For PrClO (P4/nmm), the biaxial strain in the (001) plane is varied until the density is within 0.020 g/cm³ of 6.145 g/cm³. All runs use LDA in VASP 6.6.1. No runs are provided outside the set -3, -1.5, 0, +1.5 and +3 %.

The first run, at 0 %, gives 6.231 g/cm³.

Value so far: too high. Physically, stretching a crystal usually lowers its density. The search therefore moves to +1.5 %, with the result 6.148 g/cm³. This is within the tolerance, and the search ends.